Calculations with PBEsol in VASP were used to find which of 8 crystals that contain nitrogen has an effective electron mass of 0.07 mₑ, within 0.01 mₑ. We calculated one candidate at a time.

The table below lists the minimum direct gap of each candidate, taken from earlier calculations.

| candidate | structure | minimum direct gap (eV) |
|---|---|---|
| AlIn3N4 | Cm | 0.363 |
| Y2AlGaN4 | Cm | 1.373 |
| ZnH8Br2N4 | C2/m | 4.349 |
| YGa3In2N6 | P3m1 | 0.559 |
| Y3Ga2InN6 | P3m1 | 0.927 |
| LuInN2 | I4_1/amd | 1.147 |
| ScGa3N4 | Pm | 2.245 |
| Sc2In3B3N8 | Pm | 0.913 |

Among crystals that contain nitrogen, a larger minimum direct gap mostly goes with a larger effective electron mass, according to earlier results. We use this to guide the search.

For the first candidate, YGa3In2N6, the effective electron mass came out as 0.11 mₑ. Since the value was above the target, we chose a crystal with a smaller minimum direct gap. The choice was AlIn3N4, at 0.363 eV, which gave 0.07 mₑ. It is therefore the crystal that was looked for. The search required two runs.